## Searching crystals of two elements for a target band gap

Among 11 crystals of two elements, we look for one with a band gap of 1.033 eV, to within 0.100 eV. Candidates are calculated one after another with MGGAC in VASP 6.6.1. The structures used here come from an earlier relaxation with r2SCAN+D3(BJ).

The mean atomic mass of each candidate is already known and is listed below.

<table>
<tr><th>candidate</th><th>mean atomic mass (u)</th></tr>
<tr><td>SeO2 (Aea2)</td><td>37</td></tr>
<tr><td>SnF4 (C2/c)</td><td>39</td></tr>
<tr><td>TaS2 (R-3m)</td><td>82</td></tr>
<tr><td>PS2 (C2/m)</td><td>32</td></tr>
<tr><td>AuCl3 (P2_1/c)</td><td>76</td></tr>
<tr><td>BiS2 (C2/m)</td><td>91</td></tr>
<tr><td>Te2C (rutile)</td><td>89</td></tr>
<tr><td>CO2 (rutile)</td><td>15</td></tr>
<tr><td>InSe (P-6m2)</td><td>97</td></tr>
<tr><td>CS2 (rutile)</td><td>25</td></tr>
<tr><td>ZrS2 (CdI2 type)</td><td>52</td></tr>
</table>

For crystals of two elements, earlier results link mean atomic mass and band gap: where the mean atomic mass is higher, the band gap is mostly smaller. This trend guides the choice.

The calculation for SnF4, the first candidate, gives 4.594 eV.

The value exceeds the target. A crystal with a higher mean atomic mass is next, Te2C with 89 u, and it gives 1.060 eV.

Its value matches the target of 1.033 eV within the tolerance, so this is the crystal we were looking for.